The goal is the share of Rb replaced by Li at which RbI (rock salt) has a bulk modulus of 23 GPa, to within 1 GPa. Each run uses PBEsol in Quantum ESPRESSO 7.5. The choice of setting is limited to 0, 25, 75 and 100 %.

A first calculation at 75 % gives 17 GPa. The result lies below the target. Which way to move is not yet clear, so a second run follows at 0 %. It gives 11 GPa. The last step went the wrong way. So we try 100 %, on the other side, and get 23 GPa. Close enough to the target of 23 GPa. The search ends after three runs.

Below is every run so far, listed in order of execution.

| share replaced (%) | bulk modulus (GPa) |
|---|---|
| 75 | 17 |
| 0 | 11 |
| 100 | 23 |